Target: a minimum direct gap of 4.3 eV, within 0.1 eV, among 10 crystals of space group R-3m that contain oxygen. Each candidate is calculated with HSE06 in VASP 6.6.1, one after the other. These calculations start from structures relaxed with another method, PBEsol.

Already known for every candidate is the mean atomic mass, listed here:

```
candidate  mean atomic mass (u)
NaCu3O2                      41
Zr3SiO8                      36
KCu3O2                       44
NaCoO2                       28
LaAuO2                       92
GaAgO2                       52
LiCu3O2                      38
Rb2MgC2O6                    29
YCuO2                        46
Cs2O                         94
```

Among crystals of space group R-3m that contain oxygen, a higher mean atomic mass mostly goes with a smaller minimum direct gap, according to earlier results. This guides the choice of candidates.

The first run, for LaAuO2, yields a minimum direct gap of 3.9 eV. To raise the result, the search moves to a lower mean atomic mass, choosing YCuO2 (46 u). Its result is 4.3 eV. This crystal meets the target of 4.3 eV, found after two runs.